The task is to find the pressure that brings the minimum optical phonon frequency of Al2O3 (R-3c) to 333.16 cm⁻¹, within 1.00 cm⁻¹. Calculations with LDA in CP2K 2026.2 answer it. We restrict the search to 0, 5, 10 and 15 GPa, since the setup allows runs at these settings only.

The first result is 308.18 cm⁻¹, at 0 GPa.
Because the first run starts at the end of the available range and falls short of the target, the search continues only on the remaining side. Setting 10 GPa follows and yields 326.23 cm⁻¹.
Drawing a straight line through the last two results, we expect the target at about 13.8 GPa. The closest setting we can use is 15 GPa, which gives 333.63 cm⁻¹.
The value is close enough to 333.16 cm⁻¹, so no further runs follow.

The table below lists all runs described above, in the order in which we made them.

\begin{tabular}{lr}
\hline
pressure (GPa) & min. optical phonon at Γ (cm⁻¹) \\
\hline
0 & 308.18 \\
10 & 326.23 \\
15 & 333.63 \\
\hline
\end{tabular}